## The mean nearest-neighbour distance across crystals of three elements: a search for a set value

This search looks for a crystal with a mean nearest-neighbour distance of 2.12 Å, within 0.03 Å, among 10 crystals of three elements. Each candidate is calculated separately with PBEsol as implemented in VASP.

The candidates and their known mean atomic mass are listed below.

\begin{tabular}{lrr}
\hline
candidate & structure & mean atomic mass (u) \\
\hline
MgAs2O6 & C2/m & 30.0 \\
ZrRu5N6 & P-3m1 & 56.7 \\
SrSbBr & Fdd2 & 96.4 \\
HfNb2N3 & P-3m1 & 67.7 \\
Co8As3P & Pm & 60.6 \\
GdCrGe3 & P6\_3/mmc & 85.4 \\
Al2CoCu & P4/mmm & 44.1 \\
ZrHfSe4 & P4/mmm & 97.6 \\
MnCoPt2 & Pmmm & 126.0 \\
Ta3SnO6 & P6\_3/mcm & 75.8 \\
\hline
\end{tabular}

The selection relies on a trend seen in earlier results for crystals of three elements: a higher mean atomic mass mostly accompanies a larger mean nearest-neighbour distance.

Starting with MnCoPt2, the calculated mean nearest-neighbour distance is 2.64 Å.

Since the value exceeds the target, the search moves to a lower mean atomic mass and takes GdCrGe3 (85.4 u). Its result is 2.56 Å.

With the value too high, the next choice is Co8As3P, whose mean atomic mass of 60.6 u is lower. The calculation gives 2.24 Å.

A straight line through the last two results places the target at a mean atomic mass of about 51.3 u. Of the remaining candidates, ZrRu5N6 comes closest, at 56.7 u, and gives 2.12 Å.

This lies within the tolerance, which identifies this crystal as the one sought.